This search asks which biaxial strain in the (111) plane gives Ti3Ir (Pm-3n) a density of states near the Fermi level of 1.21 states/eV per atom, within 0.01 states/eV per atom. The calculations are done with PBE in SIESTA. Structural relaxation was done in a separate step with r2SCAN, ahead of these calculations. Runs can be done at -3, -2, -1 and 0 %, but not at any setting in between or beyond.

The search begins at 0 %, with a result of 1.38 states/eV per atom. The first run used the setting at one end of the range, and its value came out too high. That leaves only settings on one side, so the next run uses −1 %. It gives 1.28 states/eV per atom. A linear estimate from the last two runs points to about −1.7 %. We use −2 %, the nearest setting we can run, and obtain 1.23 states/eV per atom. We are getting closer but are not there yet. A run further on, at −3 %, gives 1.21 states/eV per atom. This lies within the tolerance, and we stop here after four runs.

All runs from this study are collected in the following table, from first to last.

```
strain (%)	DOS within 0.2 eV of the Fermi level (states/eV per atom)
0	1.38
-1	1.28
-2	1.23
-3	1.21
```